This section determines, by LDA calculations in Quantum ESPRESSO, the biaxial strain in its plane that brings the minimum direct gap of W3Se2S4 (single layer) to 1.714 eV within 0.020 eV. The atomic positions and cell shapes come from an earlier relaxation with r2SCAN. Only the settings -1.2, 0, +1.2 and +2.4 % can be computed.

At +1.2 % the calculation yields 1.553 eV.

The value falls short of the target, and the direction of the dependence is not yet known. A second run at 0 % gives 1.701 eV. The result lies within the tolerance, so the search ends here.